Which pressure gives BaS (rock salt) the wanted volume per atom

Runs with PBEsol in VASP were used to locate the pressure at which the volume per atom of BaS (rock salt) equals 29.550 Å³ to within 0.200 Å³. Runs are restricted to the following settings: 0, 2, 4 and 6 GPa.

At 0 GPa, the first calculation gives 31.720 Å³. So far the value is too high. The next setting follows from the fact that pressure lowers the volume per atom, which points to 4 GPa. Its result is 29.492 Å³. With this result inside the tolerance, the search is complete after two runs.